At which biaxial strain in the (001) plane does the strain normal to the plane of W3MoO12 (P4) reach 0.7 %, within 0.1 %? This is determined by calculations with PBEsol in VASP 6.6.1. No settings other than -2, -1, +1 and +2 % were considered in the calculations.

The value obtained in the first run, at +1 %, is −0.2 %.

The next run used −1 %, which gave 0.3 %. This setting was chosen on the side indicated by physics, since a crystal that is stretched in a plane usually gets thinner across it and the preceding value was too low.

A straight line through the last two runs reaches the target at about −2.6 %. The nearest available setting is −2 %, which gives 0.7 %.

The target 0.7 % is thereby reached within the tolerance, and no further runs were made.